The task is to find the biaxial strain in the (010) plane at which MnNiB2P2 (Pm) has an in-plane stress of -3.716 GPa, to within 0.600 GPa, using calculations with MACE-MPA-0 in MACE 0.3.16. For this task, the runs have been set up at -2.4, -1.2, +1.2 and +2.4 % and at no other settings.

Our first run is at +2.4 %, and it comes out at 5.715 GPa.

Since the value is too high and more stretching needs more tensile stress, there is no need to test settings on the other side. The next run, at -1.2 %, produces -3.377 GPa.

That is close enough to the target of -3.716 GPa, and the search stops after two runs.